## Matching a wanted minimum direct gap within a set of crystals of four elements

The question is which of 11 crystals of four elements has a minimum direct gap of 1.1 eV, within 0.1 eV. We calculate the minimum direct gap one candidate at a time, with PBE in SIESTA 5.4.2.

Before choosing, we list the formation energy of each candidate, which earlier calculations have already provided.

```
candidate          formation energy (eV/atom)
AlCuC2O6 (R-3)                        -1.5444
AuSn2BiO6 (Pmm2)                      -0.9442
NbAlCd2S6 (R3)                        -0.7923
K4ZnSbAs (R3m)                        -0.4741
LaMgAlO4 (I4mm)                       -2.4764
Sn4PbTe4Se (I4mm)                     -0.3500
ZrHf2SiO8 (Cmm2)                      -3.1655
Ba2TaSbO6 (R-3)                       -2.5887
BaLa3P3S (P-6m2)                      -1.4561
MgZn3SeS3 (Pm)                        -0.9324
Na6LiAuS4 (C2/m)                      -1.0423
```

Earlier results for crystals of four elements show that those with a higher formation energy mostly have a smaller minimum direct gap, and this guides the choice. Our first choice is AuSn2BiO6. The result is 0.7 eV. That is too low, so we turn to a crystal with a lower formation energy: BaLa3P3S, whose formation energy is -1.4561 eV/atom. It gives 1.1 eV. The search is complete after two runs, since this crystal meets the requirement.